### Si5Ge9 (R3m): finding the biaxial strain in the (0001) plane that gives a chosen density

I looked for the biaxial strain in the (0001) plane at which the density of Si5Ge9 (R3m) hits 4.144 g/cm³ (tolerance 0.010 g/cm³), using MACE-MPA-0 in MACE 0.3.16. Runs are only available at -1.6, -0.8, 0, +0.8 and +1.6 %.

Starting at 0 %: 4.244 g/cm³. The value is too high, and since stretching a crystal usually lowers its density, the next run uses +0.8 %. It gives 4.194 g/cm³. A linear estimate from the last two runs points to about +1.60 %, so I ran the nearest setting, +1.6 %: 4.145 g/cm³. That meets the target of 4.144 g/cm³ within the tolerance, so no further runs are needed.